Finding a suitable density among crystals of two elements

Which of 14 crystals of two elements has a density of 8.10 g/cm³, within 0.30 g/cm³? The density was calculated for one candidate at a time with revPBE in Quantum ESPRESSO 7.5. The table below lists the mean atomic mass of each candidate, which is already known.

| candidate | mean atomic mass (u) |
|---|---|
| TiRh (WC type) | 75.4 |
| TiO2 (P3_221) | 26.6 |
| SiGe3 (P-4m2) | 61.5 |
| TaAl (R-3m) | 104.0 |
| CoSi (P6_3/mmc) | 43.5 |
| InSb (wurtzite) | 118.3 |
| InBi (P4/nmm) | 161.9 |
| BN (wurtzite) | 12.4 |
| MgAu (CsCl type) | 110.6 |
| WGe2 (I4/mmm) | 109.7 |
| CoSi (CsCl type) | 43.5 |
| WP (WC type) | 107.4 |
| BAs (zinc blende) | 42.9 |
| WN (WC type) | 98.9 |

In earlier results for crystals of two elements, crystals with a higher mean atomic mass have mostly shown a higher density. This observation is used to choose among the candidates. For BN, the first candidate, the calculated density is 3.43 g/cm³. To raise the result, a candidate with a higher mean atomic mass is needed. SiGe3, at 61.5 u, gives 4.40 g/cm³. The next candidate is TaAl, selected for its higher mean atomic mass of 104.0 u, since the previous value was too low. Its result is 9.86 g/cm³. Linear estimate from the last two points: target at a mean atomic mass of about 90.3 u. Closest remaining candidate: WN, at 98.9 u. Result: 15.73 g/cm³. Contrary to the rule of thumb, the result for WN moved away from the target, so the mean atomic mass is evidently not the only factor. The search continues. The next candidate is TiRh, selected for its lower mean atomic mass of 75.4 u, since the previous value was too high. Its result is 8.02 g/cm³. This is the crystal that was looked for, and the search concludes after five runs.